Target: a density of 6.01 g/cm³ for TiCrCN (P4/mmm), with a tolerance of 0.01 g/cm³. We vary the strain along [100] under uniaxial stress and calculate each case with LDA in Quantum ESPRESSO. Any run has to use one of -3, -2, -1 and 0 %. Settings in between are not available.

At 0 % the result is 5.95 g/cm³.

So far the result is too low. The physics helps here: stretching a crystal usually lowers its density. Following that, we run −2 % and obtain 6.01 g/cm³.

This is close enough to 6.01 g/cm³, within the tolerance. The search ends after two runs.